## Finding the strain along [100] under uniaxial stress at which Ba2ScTaO6 (Pmm2) reaches a set mean nearest-neighbour distance

The task is to find the strain along [100] under uniaxial stress at which Ba2ScTaO6 (Pmm2) has a mean nearest-neighbour distance of 2.1339 Å, to within 0.0020 Å. I use r2SCAN in GPAW for the runs. Calculations can be run at -3, -1.5, 0, +1.5 and +3 %, but not at values in between or beyond these.

I start at 0 %, which gives 2.1588 Å. At this point the result was too high. It is known that stretching a crystal usually moves its atoms apart, so the next run used -1.5 % and gave 2.1467 Å. A linear estimate from the last two runs puts the target near -3.1 %, so I run at -3 %, the closest setting available. It gives 2.1341 Å. So the answer is -3 %, with 2.1341 Å, found in three runs.